We search 12 manganese-doped crystals that contain magnesium for one whose change in volume per atom equals -1.142 % within 0.100 %. Each candidate in turn gets a calculation with PET-OMat-S in UPET 0.3.1. The table below lists the distance to the site's neighbours of every candidate, taken from earlier calculations.

\begin{tabular}{lrrr}
\hline
candidate & crystal structure & defect & mean distance to neighbours (Å) \\
\hline
MgZn3O4 & P3m1 & Mn-doped, cell of 32 atoms & 2.0733 \\
CaYMg4 & F-43m & Mn-doped, cell of 24 atoms & 2.9436 \\
MgSiN2 & Pna2\_1 & Mn-doped, cell of 32 atoms & 2.1176 \\
MgS & NiAs type & Mn-doped, cell of 36 atoms & 2.6110 \\
MgFeB4 & P6/mmm & Mn-doped, cell of 24 atoms & 2.3984 \\
Mg6InAg & P4/mmm & Mn-doped, cell of 32 atoms & 3.0685 \\
MgScSe2I & I-4m2 & Mn-doped, cell of 25 atoms & 2.4815 \\
MgGeO3 & R-3 & Mn-doped, cell of 40 atoms & 2.1930 \\
Mg2CuAgSb2 & R3m & Mn-doped, cell of 24 atoms & 2.7397 \\
MgSe & zinc blende & Mn-doped, cell of 54 atoms & 2.5537 \\
Mg2VBr6 & P-31m & Mn-doped, cell of 27 atoms & 2.6897 \\
MgZnCdO3 & P3m1 & Mn-doped, cell of 24 atoms & 2.2234 \\
\hline
\end{tabular}

Earlier results for manganese-doped crystals that contain magnesium guide the search. In these crystals, the change in volume per atom is mostly smaller when the distance to the site's neighbours is larger.

The first candidate, Mn-doped Mg6InAg, gives -1.774 %.

Too low, so we pick a crystal with a smaller distance to the site's neighbours, namely Mn-doped CaYMg4 at 2.9436 Å. It yields -1.188 %.

That matches the target of -1.142 %, and the search stops after two runs.